This problem asks for the biaxial strain in the (0001) plane that brings the strain normal to the plane of Al3InO6 (R32) to −1.2 %, within 0.1 %. Each run is a PBEsol calculation in VASP. The settings for which runs can be made are limited to -2, -1, +1 and +2 %. Values between or beyond these cannot be calculated.

A first run is made at +1 %. It gives −0.6 %.
The result so far is too high, and since a crystal that is stretched in a plane usually gets thinner across it, the setting +2 % is the appropriate next step. It gives −1.2 %.
This result is acceptable within the tolerance, which ends the search.